Target for this search: a minimum optical phonon frequency of 136 cm⁻¹, within 4 cm⁻¹, among 13 crystals of space group P3m1 that contain phosphorus. The candidates are calculated one by one with PET-MAD-S 1.6+D3(BJ) in UPET.

The volume per atom of each candidate is known from earlier calculations and is listed below.

| candidate | volume per atom (Å³) |
|---|---|
| Ga3SbAsP | 23.479 |
| Al6As5P | 22.211 |
| AlBP2 | 15.704 |
| GaIn2SbP2 | 26.248 |
| AlBPN | 11.349 |
| GaInP2 | 22.623 |
| CuBiPCl | 25.515 |
| InBPN | 13.700 |
| AlInP2 | 22.714 |
| Al2InAsP2 | 22.669 |
| Ga6As5P | 22.023 |
| In6As5P | 27.537 |
| Al2BP2N | 13.890 |

Previous results for crystals of space group P3m1 that contain phosphorus point to an opposing tendency, namely that a larger volume per atom mostly accompanies a lower minimum optical phonon frequency. This informs the choice.

First, AlInP2 was calculated, giving 77 cm⁻¹. The value lies below the target. The next calculation was for AlBP2, which has a smaller volume per atom (15.704 Å³), and the result was 138 cm⁻¹. This identifies the crystal in question, and no further candidates were examined.